The question here is what biaxial strain in the (0001) plane brings the maximum atomic spin moment of MnFeCo4Ni2 (P3m1) to 2.11 μB, within 0.02 μB. Runs with PBEsol in VASP are used to find it. The settings covered by the runs are -2, -1, 0, +1 and +2 %. No other settings can be checked with this data.

The first setting tried is -1 %, and the result is 2.16 μB. That is too high, but one result alone does not tell which way to move. So the next run is at +1 %, which gives 2.33 μB. Drawing a straight line through the last two results puts the target near -1.6 %. The closest setting that can be used is -2 %, and it gives 2.08 μB. No setting meets the tolerance. The target of 2.11 μB lies between the results for -2 % and -1 %, which are neighbouring settings, but neither result is close enough. The closest is -2 %, with 2.08 μB. A straight line between the two results reaches 2.11 μB at about -1.6 %.

The table below lists all of the runs described above, in the order in which they were made.

<table>
<tr><th>strain (%)</th><th>max. spin moment of an atom (μB)</th></tr>
<tr><td>-1</td><td>2.16</td></tr>
<tr><td>1</td><td>2.33</td></tr>
<tr><td>-2</td><td>2.08</td></tr>
</table>